**A search over the strain along [110] under uniaxial stress for a target maximum zone-centre phonon frequency without LO shift in AlAs (zinc blende)**

The aim is a maximum zone-centre phonon frequency without LO shift of 359.09 cm⁻¹ for AlAs (zinc blende), within 0.80 cm⁻¹, by changing the strain along [110] under uniaxial stress. Each setting was calculated with PBEsol, using the unnamed plane-wave code. Keep in mind that we can only run the calculations at -3, -1.5, 0, +1.5 and +3 %, so the answer has to be one of those settings.

Starting at 0 %, the value is 352.92 cm⁻¹. Too low so far. To see which way the value moves, a second run was made at +1.5 %, with the result 352.24 cm⁻¹. That step went the wrong way, so the next run is at -1.5 %, on the other side. It gives 357.05 cm⁻¹. The last two points, joined by a straight line, hit the target at about -2.8 %. The nearest setting to that is -3 %, which comes out at 361.28 cm⁻¹. Neither -3 % nor -1.5 % gives a value within the tolerance, although the target of 359.09 cm⁻¹ lies between their results and they are adjacent settings. The closest is -1.5 %, with 357.05 cm⁻¹. A linear estimate places the target at about -2.2 %.

Here are the same runs again as a table, in the order they were done.

```
strain (%)  max. phonon at Γ, no LO shift (cm⁻¹)
0                                         352.92
1.5                                       352.24
-1.5                                      357.05
-3                                        361.28
```